The question here is at which biaxial strain in the (0001) plane the density of TiMoN2 (P-6) comes to 6.75 g/cm³, to within 0.01 g/cm³. Calculations with PBEsol in VASP are used to find it. Calculations can be run only at the settings -0.8, 0, +0.8 and +1.6 %.

A first run at 0 % gives a value of 6.92 g/cm³. The result is too high. Physics helps with the next choice here: stretching a crystal usually lowers its density. Following this, we move to +1.6 %, which gives 6.75 g/cm³. The result is within the tolerance of the target value, so no further runs are needed. In total the search took two runs.